Among 12 crystals of three elements, we look for one with an elastic constant C33 of 247.02 GPa, to within 10.00 GPa. Candidates are calculated one after another with PET-OMat-S in UPET. The table gives the mean nearest-neighbour distance of the candidates, taken from earlier calculations.

```
candidate,mean nearest-neighbour distance (Å)
KNaSi7 (P3m1),2.649
Si7Ge2C (R3m),2.244
NbAl2Ni (I-4m2),2.701
W2SiN (P4/mmm),2.352
NbZnNi2 (P4/mmm),2.571
ScGa2N3 (P3m1),1.992
Co3Ni2Si10 (R-3m),2.308
ZnAlGa (R-3m),2.599
GdYP2 (R-3m),2.850
Nb2SnC (P6_3/mmc),2.410
In7As6P (R3),2.647
TaCo2Rh (P4/mmm),2.632
```

Among crystals of three elements, a larger mean nearest-neighbour distance has mostly gone with a lower elastic constant C33 in earlier results. The search uses this as a guide.

We start with NbZnNi2. The result is 203.88 GPa. To raise the result, W2SiN is taken next, with a smaller mean nearest-neighbour distance of 2.352 Å. It gives 474.14 GPa. The last result is too high, so the next candidate has a larger mean nearest-neighbour distance: Nb2SnC, with 2.410 Å. It gives 245.70 GPa. The result is within the tolerance, so this is the crystal that was looked for.